A value of the biaxial strain in the (001) plane is looked for at which the mean nearest-neighbour distance of ZrSi2O6 (C222) lies within 0.0006 Å of 1.6563 Å. The calculations are done in Quantum ESPRESSO with PBEsol. Runs are restricted to a fixed set of settings, namely -2.4, -1.2, 0, +1.2 and +2.4 %.

At 0 %, the first run gives 1.6589 Å. The result obtained so far is too high. This can be corrected by using the fact that stretching a crystal usually moves its atoms apart. On that basis -2.4 % is chosen, giving 1.6536 Å. A straight line through the last two runs reaches the target at about -1.2 %. The nearest setting available is -1.2 %, where 1.6561 Å is obtained. This is within the tolerance, so the search is complete.